The task: find the biaxial strain in the (0001) plane at which C (P6_3/mmc) has an elastic constant C11 of 1002.1 GPa, within 7.0 GPa. We use rev-vdW-DF2 in Quantum ESPRESSO 7.5 for each run. Only a fixed set of settings can be run: -1, -0.5, 0, +0.5 and +1 %.

At 0 %, the first run gives 1068.8 GPa. Too high. We do not yet know which way the setting should move. A second run at +0.5 % gives 1033.4 GPa. A straight line through the last two runs reaches the target at about +0.94 %. The nearest available setting is +1 %. It gives 998.4 GPa. That is within the tolerance, so the search stops here.

All the runs above are gathered in the next table. The order is the order in which they were run.

| strain (%) | C11 (GPa) |
|---|---|
| 0 | 1068.8 |
| 0.5 | 1033.4 |
| 1 | 998.4 |